**The volume per atom of BaZnBO3F (P-6) as a function of share of Zn replaced by Mg: locating a target value**

We look for the share of Zn replaced by Mg that brings the volume per atom of BaZnBO3F (P-6) to 13.956 Å³, allowing a tolerance of 0.010 Å³. The calculations use PBE in VASP 6.6.1. Calculations are available only at 0, 33.3, 66.7 and 100 %, so the answer has to be one of these settings.

We begin at 0 % and obtain 14.207 Å³. The first run used a setting at the end of the available range, and its result was too high. Only settings on one side therefore remain, and the next to try is 66.7 %, which gives 14.053 Å³. Still short of the target, we push on to 100 %, where the result is 13.953 Å³. That is close enough to 13.956 Å³, and the search stops after three runs.